# Screening crystals of space group Pm for a desired effective hole mass

Among 9 crystals of space group Pm, a crystal is sought whose effective hole mass is 0.441 mₑ, within 0.060 mₑ. Each candidate is calculated in turn with r2SCAN+rVV10, using the unnamed code. The crystal structures had been relaxed beforehand with a different method, rVV10.

Values of minimum direct gap from prior calculations are available for all candidates:

| candidate | minimum direct gap (eV) |
|---|---|
| Ge3SnSe2S2 | 1.45 |
| Cr3WO12 | 1.51 |
| Pb4Te2SeS | 0.84 |
| Pt2Sn2Se5S3 | 1.19 |
| Ge4Te2SeS | 0.87 |
| WMo3O12 | 2.62 |
| Ge6Sn2Te3Se5 | 0.72 |
| Sn4Te2SeS | 0.93 |
| Bi4Se3S3 | 1.36 |

Earlier results for crystals of space group Pm show that those with a larger minimum direct gap mostly have a larger effective hole mass. This guides the choice of candidates.

The first candidate is Sn4Te2SeS, whose effective hole mass comes out as 0.370 mₑ. As the value is below the target, Pt2Sn2Se5S3 is tried next, having a larger minimum direct gap (1.19 eV). It yields 0.441 mₑ. This crystal is the one sought, and the search ends here.